At which biaxial strain in the (111) plane does the band gap of CdTe (zinc blende) reach 0.562 eV, within 0.002 eV? Calculations with PBE in CP2K answer this. The settings available for runs are -1, 0, +1 and +2 %, and no others.

At -1 %, the first run yields 0.567 eV.

The first run at an extreme setting gave a value that was too high. This leaves settings on one side only. We therefore try 0 %. The result is 0.563 eV. This is close enough to the target of 0.562 eV. The search is complete.